The aim here is to find the biaxial strain in the (001) plane at which Hg2TeS (P-4m2) has a volume per atom of 30.49 Å³, within 0.02 Å³. The calculations use r2SCAN in the unnamed plane-wave code. We only have calculations at -1, -0.5, 0, +0.5 and +1 %, so those are the settings to choose from.

A first calculation at 0 % comes out at 30.58 Å³.

The value so far is too high. Since stretching a crystal usually gives it more volume, the next setting to try is -1 %, which gives 30.41 Å³.

A linear estimate from the last two runs points to about -0.53 %. We use -0.5 %, the closest setting available, and get 30.50 Å³.

That counts as a match for the target, and the search ends here after three runs.